This page records a search among 9 crystals that contain nitrogen for a band gap of 1.268 eV, with a tolerance of 0.100 eV. Each candidate is calculated in turn with PBE+D3 in Quantum ESPRESSO. Before these calculations, all structures had been relaxed using r2SCAN.

The table below gives the mean atomic mass of each candidate, which is already known.

\begin{tabular}{lr}
\hline
candidate & mean atomic mass (u) \\
\hline
AlB3AsPN2 (Cm) & 24.2 \\
AlB3P2N2 (Imm2) & 18.7 \\
Zn3Al2N4 (C2/c) & 34.0 \\
Mg3Zn3Al4N8 (C2) & 27.2 \\
MgZn5Al4N8 (C2) & 31.7 \\
Mg5ZnAl4N8 (P1) & 22.6 \\
KNO3 (R3m) & 20.2 \\
Si3As3N (P6\_3/m) & 46.1 \\
Mg3Al2N4 (C2/c) & 20.3 \\
\hline
\end{tabular}

Earlier results for crystals that contain nitrogen show that those with a higher mean atomic mass mostly have a smaller band gap, which guides the choice.

The first candidate is MgZn5Al4N8, and its band gap comes out as 1.417 eV.

Since the value is too high, a crystal with a higher mean atomic mass comes next. That is Zn3Al2N4, at 34.0 u, and it yields 1.337 eV.

The result meets the target of 1.268 eV, so this is the crystal we wanted.